At which strain along [100] under uniaxial stress does the density of AlGaB2N4 (Amm2) come to 4.38 g/cm³, within 0.01 g/cm³? This is found out here by a series of calculations with PBEsol, carried out in VASP 6.6.1. Runs are restricted to a fixed set of settings, namely -1, 0, +1 and +2 %.

To begin with, a calculation is made at 0 %. It gives 4.41 g/cm³. A value that is too high has been obtained. As stretching a crystal usually lowers its density, the next run is made at +1 %. This run yields 4.38 g/cm³. This meets the target: at +1 %, a value of 4.38 g/cm³ is obtained.